Goal: a volume per atom of 17.64 Å³ ± 0.03 Å³ for LaCuSeO (P4/nmm), by varying the biaxial strain in the (001) plane. Calculations: PBEsol, VASP. Only the settings 0, +1, +2 and +3 % are available for runs.

Start at 0 %, which gives 17.43 Å³. So far the value is too low, and stretching a crystal usually gives it more volume. This points to +1 %, giving 17.57 Å³. Right direction, not far enough, so +3 % is next: 17.82 Å³. A linear estimate puts the target at about +1.6 %, so +2 % is next and gives 17.70 Å³. Result: no setting found. 17.64 Å³ falls between the values for +1 % and +2 %. Closest: +2 % (17.70 Å³). Straight-line estimate: about +1.5 %.